**Which of the crystals that contain niobium has the wanted maximum zone-centre phonon frequency without LO shift?**

The aim is to find, among 9 crystals that contain niobium, a crystal whose maximum zone-centre phonon frequency without LO shift is 583 cm⁻¹ within 20 cm⁻¹. We calculate one candidate after another, using SevenNet-0 in SevenNet 0.13.0. Each candidate comes with a known mean atomic mass, as listed below.

```
candidate,mean atomic mass (u)
SrCaNb2O6 (P4/mmm),41
Sr2TiNbO6 (I4/m),41
NbMo2N3 (P-6),54
Nb2WCN2 (P3m1),68
NbSi2BiO8 (I-4m2),41
Ba4ZrHfNb2O12 (P4/mmm),60
HfTaNbN3 (Amm2),82
NbRu (P4/mmm),97
NbNi (WC type),76
```

Among crystals that contain niobium, a higher mean atomic mass has mostly gone together with a lower maximum zone-centre phonon frequency without LO shift in earlier results. This helps us decide which candidate to try.

The first candidate is SrCaNb2O6, and its maximum zone-centre phonon frequency without LO shift comes out as 660 cm⁻¹. The value is too high. NbMo2N3 has a higher mean atomic mass, namely 54 u, so it comes next, giving 577 cm⁻¹. Its value matches the target of 583 cm⁻¹ within the tolerance, so this is the crystal the search was meant to find.